MACE-MPA-0 calculations in MACE are used to find, among 9 crystals of space group P4/mmm, one with a maximum zone-centre phonon frequency without LO shift of 122.26 cm⁻¹. A result within 20.00 cm⁻¹ counts as a match. Candidates are calculated one by one.

The mean nearest-neighbour distances of the candidates come from earlier calculations. They are as follows.

| candidate | mean nearest-neighbour distance (Å) |
|---|---|
| Ni3RuSi8 | 2.363 |
| MoTeO6 | 1.915 |
| ZrSn2Pb3O9 | 2.237 |
| ZrTiCu2 | 2.692 |
| TiCo2Ag | 2.605 |
| TiTa | 2.786 |
| HfNiGe5 | 2.596 |
| Sr3Hf2NbO9 | 2.227 |
| Li6BrClO2 | 2.133 |

The choice is guided by earlier results for crystals of space group P4/mmm. In these, a larger mean nearest-neighbour distance mostly comes with a lower maximum zone-centre phonon frequency without LO shift. The first run is for MoTeO6. Its maximum zone-centre phonon frequency without LO shift is 753.75 cm⁻¹. This is too high. A crystal with a larger mean nearest-neighbour distance is next: TiCo2Ag, with 2.605 Å. It gives 259.56 cm⁻¹. Above the target. The search turns to TiTa, whose mean nearest-neighbour distance is 2.786 Å, a larger value. Its result is 115.57 cm⁻¹. This crystal is the match. The search took three runs.